### Biaxial strain in the (001) plane needed for a given volume per atom in AlGa4Sb2As3 (Cm)

At what biaxial strain in the (001) plane is the volume per atom of AlGa4Sb2As3 (Cm) equal to 26.401 Å³, within 0.050 Å³? PBE calculations in VASP give the answer. Calculations can be done at -1.6, -0.8, 0, +0.8 and +1.6 % and at no other setting.

The first run, at -0.8 %, gives 25.822 Å³. The current value is too low. It is known that stretching a crystal usually gives it more volume. This points to 0 %, and the run there gives 26.094 Å³. The last two results, joined by a straight line, hit the target at about +0.90 %. A run at +0.8 %, the nearest setting, gives 26.369 Å³. This meets the target of 26.401 Å³ within the tolerance, and the search ends after three runs.